Which of 14 crystals with the half-Heusler structure has a shear modulus of 14.56 GPa, within 2.00 GPa? The shear modulus is calculated with PBEsol in SIESTA for one candidate at a time. Formation energy from earlier calculations, by candidate:

| candidate | formation energy (eV/atom) |
|---|---|
| VCoSi | -0.5905 |
| InNiSn | -0.1591 |
| InAuSn | -0.1535 |
| LuAuSn | -0.7972 |
| ZrPtSi | -1.0581 |
| InPtSn | -0.4587 |
| MgCdGe | -0.1050 |
| KInSn | -0.1239 |
| HfAlAu | -0.5079 |
| ZrAlAu | -0.5544 |
| TiPtSi | -0.9665 |
| MgAuSn | -0.4076 |
| HfPtSi | -1.0330 |
| LiScSn | -0.3756 |

Guide for the choice: in earlier results on crystals with the half-Heusler structure, those with a higher formation energy mostly had a lower shear modulus.

Candidate 1, HfAlAu: shear modulus 65.77 GPa. Too high. Next is KInSn, with the higher formation energy of -0.1239 eV/atom, giving 14.68 GPa. This is the crystal that was sought. The search ends.